Among 11 films with (11-20) faces, one with an electron affinity of 4.67 eV, within 0.10 eV, was sought. Candidates were calculated one after another with PBE in CP2K 2026.2. The crystal structures had been relaxed with PBEsol before these calculations.

Earlier calculations had already given the band gap for every candidate. These values are shown in the table.

```
candidate,crystal structure,film,band gap (eV)
La2O3(11-20),P-3m1,9.8 Å,2.691
HfSiC2(11-20),R3m,6.6 Å,0.848
Li2BrCl(11-20),P3m1,16.0 Å,5.213
VAlC2(11-20),R3m,8.1 Å,0.658
Si5Ge(11-20),P3m1,"7.8 Å, H-capped",1.268
Cd4HgSe4S(11-20),R3m,4.3 Å,1.909
NaInS2(11-20),R-3m,5.7 Å,1.388
Al2CuSiN4(11-20),P-6m2,6.3 Å,0.471
ZnGeN2(11-20),P3m1,7.9 Å,0.177
NbCuO3(11-20),R-3c,7.7 Å,0.944
Sn2TeSe(11-20),R-3m,4.3 Å,1.011
```

The choice of candidates followed a trend seen in earlier results for films with (11-20) faces: where the band gap was larger, the electron affinity was mostly smaller.

1. Candidate 1, NaInS2(11-20), gave an electron affinity of 3.49 eV.
2. Too low. A smaller band gap was sought, and Al2CuSiN4(11-20), at 0.471 eV, gave 4.76 eV.

This crystal met the target, so the search stopped here.